## Adjusting the thickness of a film with (11-20) faces to set the surface energy of FeCo3 (P-6m2)

The task here is to find the thickness of a film with (11-20) faces at which the surface energy of FeCo3 (P-6m2) comes to 1.685 J/m², within 0.007 J/m². We answer it by calculation with CHGNet 0.3.0 in the chgnet package. For this question the available settings are 3.7, 4.9, 6.1 and 7.4 Å, and the answer must be drawn from among them.

Starting at 6.1 Å, we find 1.720 J/m².
Too high, then. To learn which way the value moves, a second run is made at 7.4 Å, yielding 1.681 J/m².
With this result inside the tolerance, the search is complete. It took two runs.